Choice of thickness of a film with (010) faces for a set density of states near the Fermi level of WP2 (Cmc2_1)

This entry seeks the thickness of a film with (010) faces at which WP2 (Cmc2_1) has a density of states near the Fermi level of 0.79 states/eV per atom. A deviation of 0.03 states/eV per atom is accepted. The runs use PBE in CP2K 2026.2. Each run must use one of the settings 5.6, 11.1, 16.7 and 22.3 Å.

Run one is at 11.1 Å. It gives 0.38 states/eV per atom.

This is too low. One run does not show which way to go. A second run at 5.6 Å gives 0.78 states/eV per atom. This is close enough to the target. No further runs are needed.